Target substitution energy: 2.3 eV, within 0.4 eV. Candidates: 15 palladium-doped crystals. Calculated one by one, r2SCAN, the unnamed code. The table lists the distance to the site's neighbours for each candidate. These values come from earlier calculations.

| candidate | crystal structure | defect | mean distance to neighbours (Å) |
|---|---|---|---|
| Al2NiPt | I4/mmm | Pd-doped, cell of 32 atoms | 2.76 |
| SiO2 | P4_12_12 | Pd-doped, cell of 24 atoms | 1.91 |
| LaAlO3 | R-3c | Pd-doped, cell of 40 atoms | 2.05 |
| Ni2Ge | P6_3/mmc | Pd-doped, cell of 36 atoms | 2.60 |
| AlCu3Ag3Sn | Pm | Pd-doped, cell of 32 atoms | 2.84 |
| RuB2 | Pmmn | Pd-doped, cell of 48 atoms | 2.23 |
| Hf3N4 | I-43d | Pd-doped, cell of 28 atoms | 2.39 |
| Cu6PtAs | Fm-3m | Pd-doped, cell of 32 atoms | 2.62 |
| CaCuP | P6_3/mmc | Pd-doped, cell of 24 atoms | 2.38 |
| MgCu2GeTe4 | I-42m | Pd-doped, cell of 32 atoms | 2.63 |
| ZrAg | P4/nmm | Pd-doped, cell of 32 atoms | 3.11 |
| BaCu2As2 | I4/mmm | Pd-doped, cell of 25 atoms | 2.50 |
| ZnTe | zinc blende | Pd-doped, cell of 32 atoms | 2.64 |
| FePt3 | P4/mmm | Pd-doped, cell of 32 atoms | 2.74 |
| TiN | rock salt | Pd-doped, cell of 54 atoms | 2.31 |

Earlier results on palladium-doped crystals: as the distance to the site's neighbours rises, the substitution energy mostly falls. A larger distance to the site's neighbours usually means a lower substitution energy. This guides which candidate to try.

First calculation, Pd-doped AlCu3Ag3Sn: -1.0 eV. Under target, so smaller distance to the site's neighbours next. Candidate Pd-doped Ni2Ge, distance to the site's neighbours 2.60 Å. Result: 0.3 eV. Linear estimate: distance to the site's neighbours near 2.23 Å. Nearest remaining candidate is Pd-doped RuB2, at 2.23 Å. Got 2.5 eV. So this crystal meets the target of 2.3 eV. Search finished after three runs.